Among 11 crystals of space group C222, a crystal with a formation energy of 0.55 eV/atom, within 0.10 eV/atom, was sought. Candidates were calculated one after another using PBEsol in GPAW.

For each candidate, the mean atomic mass was known beforehand:

| candidate | mean atomic mass (u) |
|---|---|
| HfTiV2O8 | 38.02 |
| Cs3Zr3Cu2AuN6 | 72.03 |
| Mg3Cu5 | 48.83 |
| Ti2CO6 | 22.64 |
| Ti3VSi8 | 34.94 |
| W2MoGe6 | 99.93 |
| Al4Ni2Mo3 | 57.02 |
| TiAl8Pt3 | 70.75 |
| Sn2Te6C | 112.78 |
| NiCu2Ir2Ru3 | 109.18 |
| TiGe2O6 | 32.12 |

In earlier results for crystals of space group C222, a higher formation energy was mostly found where the mean atomic mass was higher. This trend guided the search. TiGe2O6 was calculated first and gave -2.04 eV/atom. Being too low, the value called for a crystal with a higher mean atomic mass. NiCu2Ir2Ru3, at 109.18 u, was chosen and gave 0.17 eV/atom. To bring the value up toward the target, Sn2Te6C was taken next for its higher mean atomic mass of 112.78 u. The result was 0.51 eV/atom. Its result lay close enough to the target of 0.55 eV/atom, so this was the crystal that was looked for.